Finding the biaxial strain in the (10-10) plane that gives InCuO2 (R-3m) a target volume per atom

For InCuO2 (R-3m), we search for the biaxial strain in the (10-10) plane that gives a volume per atom of 13.626 Å³ within 0.010 Å³, using PBEsol in VASP. A run is possible at -1, -0.5, 0, +0.5 and +1 %, and at no setting in between or beyond.

The first run, at +0.5 %, gives 13.753 Å³.

The current value is too high, and stretching a crystal usually gives it more volume. The search therefore continues with -0.5 %, where it finds 13.620 Å³.

The target, 13.626 Å³, is reached within the tolerance, and the search stops.